**Locating a chosen transverse speed of sound among crystals that contain aluminium**

We screen 10 crystals that contain aluminium for a transverse speed of sound of 3.508 km/s, with a tolerance of 0.060 km/s. Each calculation uses SevenNet-l3i5+D3(BJ) in SevenNet and treats a single candidate.

For guidance, the known mean atomic mass of each candidate appears below.

```
candidate	structure	mean atomic mass (u)
AlGaIn2O6	P-6m2	42.23
Al6Cd4SO12	I-43m	36.33
Al3InP2O10	P1	26.11
Al3InSbAs3	Cm	67.79
Y2Al3GaIn2O12	R3	37.51
AlGa2InSbAs3	Cm	78.47
AlCu2BSe4	I-4	60.10
Sc2AlInO6	P-6m2	32.77
AlAsO3	R3m	29.98
Al3In2P5	R3m	46.55
```

In earlier results for crystals that contain aluminium, a higher mean atomic mass usually accompanies a lower transverse speed of sound. Candidates are chosen with this in mind.

1. The search begins with Y2Al3GaIn2O12. Its transverse speed of sound is 3.666 km/s.
2. This exceeds the target. The next candidate has a higher mean atomic mass. We choose AlGaIn2O6, with 42.23 u, which yields 3.551 km/s.

This lies within the tolerance, so this crystal is the one looked for.